### Volume per atom of Al2PN (R3m) as a function of biaxial strain in the (0001) plane

A target volume per atom of 14.92 Å³, with a tolerance of 0.04 Å³, is set for Al2PN (R3m). The required biaxial strain in the (0001) plane is located by calculations with PBE in VASP. Only the settings -1.5, -0.75, 0, +0.75 and +1.5 % are available for runs.

The first run, at 0 %, gives 15.28 Å³. Because stretching a crystal usually gives it more volume, and the value so far is too high, the search was moved to −0.75 %. A value of 15.11 Å³ was found.

A straight line through the last two runs reaches the target at about −1.59 %. The nearest available setting, −1.5 %, gives 14.95 Å³. This meets the target: at −1.5 %, a value of 14.95 Å³ is obtained.